# Finding the biaxial strain in the (0001) plane that gives KNbO3 (R3m) a chosen static permittivity

We want to find the biaxial strain in the (0001) plane at which KNbO3 (R3m) has a static permittivity of 56, within 1. To find it, we use calculations with PBEsol, carried out in VASP. Calculations are available only at the following settings: -2, -1, 0, +1 and +2 %.

Our starting point is 0 %, which gives 45. The result is too low, but one run says nothing about the direction. A second run at +2 % gives 34. From a straight line through the two most recent results, the target lies at about −2.0 %. So the next run is at −2 %, the nearest available setting. It gives 56. That is close enough to 56, and the search stops after three runs.